Which of 15 crystals of space group I4/mmm has a volume per atom of 23.82 Å³, within 0.50 Å³? The volume per atom is calculated with PBE+U in VASP 6.6.1, one candidate at a time. For all candidates, the mean atomic mass is known in advance:

```
candidate    mean atomic mass (u)
Ba2LaMn2O7                  52.95
CaV2Ag2O7                   39.14
GdIn7Pt2                   135.12
Ba2MnTeO6                   55.32
Gd12In3Fe2                 137.83
Sr2NbMnO6                   41.91
Na2SrV2O7                   28.96
Na2CaV2O7                   24.99
Ba2TaMnO6                   60.65
BaTa2Fe2O9                  53.92
Sr4Ti2MnO10                 38.89
La4Co2NiO10                 52.48
Cs2KNi2F7                   46.27
Gd2Cu6As5                   82.34
Rb2NaFe2F7                  36.55
```

Guide for the search: in earlier results for crystals of space group I4/mmm, a higher mean atomic mass mostly came with a larger volume per atom. The first candidate is Ba2LaMn2O7, with a volume per atom of 13.86 Å³. Below the target: the next choice is Gd12In3Fe2, with a higher mean atomic mass of 137.83 u, giving 28.55 Å³. This is too high, so the next candidate has a lower mean atomic mass: GdIn7Pt2, at 135.12 u. It gives 23.69 Å³. Its value matches the target of 23.82 Å³ within the tolerance, so this is the crystal we were looking for.